The aim is to find the strain along [010] under uniaxial stress for which Li2SiO3 (Cmc2_1) has a volume per atom of 10.017 Å³, to within 0.009 Å³. Calculations with PBEsol, carried out in VASP, serve this purpose. Results can be obtained at 0, +1.2, +2.4 and +3.6 %, and at no other settings.

The search begins at 0 %, where the result is 9.827 Å³. It is known that stretching a crystal usually gives it more volume. As the value at this stage is too low, the search proceeds to +2.4 %, which gives 9.950 Å³.

A straight line through the last two runs reaches the target at about +3.7 %. The nearest available setting is +3.6 %, which gives 10.012 Å³. This value lies within the tolerance, and the search concludes.